# Screening point defects in crystals that contain aluminium by maximum gap near the Fermi level

The question is which of 8 point defects in crystals that contain aluminium has a maximum gap near the Fermi level of 2.4 eV, within 0.1 eV. We calculate the maximum gap near the Fermi level one candidate at a time with LDA in SIESTA.

We already have the change in volume per atom of every candidate from earlier calculations. The table sums it up.

| candidate | crystal structure | defect | change in volume (%) |
|---|---|---|---|
| GaAlSb2 | R3m | 14.3% Zn | -0.507 |
| InAlSb2 | P3m1 | 11.1% Zn | -1.449 |
| GaAlN2 | P-4m2 | 25% Ge | 1.177 |
| AlIn3P4 | R3m | Zn-doped, cell of 32 atoms | -0.489 |
| AlIn5P6 | Pm | Hg-doped, cell of 24 atoms | -0.483 |
| ScAlGa2O6 | R3 | 8.33% N | 1.256 |
| Al3InO6 | R3 | 8.33% N | 1.167 |
| Al3InAs4 | P-43m | Sn-doped, cell of 32 atoms | 1.663 |

Earlier work on point defects in crystals that contain aluminium gives a useful rule of thumb: larger change in volume per atom, mostly larger maximum gap near the Fermi level. That is what steers the next pick. The first candidate is GaAlN2 with 25% Ge, and its maximum gap near the Fermi level comes out at 2.7 eV. Above target, so on to Al3InO6 with 8.33% N, where the change in volume per atom is smaller (1.167 %). It gives 2.4 eV. This is the crystal we were looking for, so the search stops after two runs.